# Tuning the strain normal to the plane of AuPd3 (Cu3Au type) by biaxial strain in the (110) plane

Calculations with r2SCAN in VASP 6.6.1 are used to find a suitable biaxial strain in the (110) plane for AuPd3 (Cu3Au type). The target is a strain normal to the plane of 1.229 %. The tolerance is 0.200 %. Only the settings -2, -1, +1 and +2 % are available for runs.

The first run is at +2 %. It gives -1.855 %. The value so far is too low. Since a crystal that is stretched in a plane usually gets thinner across it, the next setting is taken from the side this points to. That setting is +1 %. It gives -1.001 %.

Fitting a straight line to the last two runs gives an estimate of -1.6 %. The run is made at -2 %, the nearest available setting. The result is 2.578 %. A linear estimate from the last two runs puts the target near -0.9 %. The closest setting that can be used is -1 %. It gives 1.168 %. The target of 1.229 % is met at -1 %, with 1.168 %.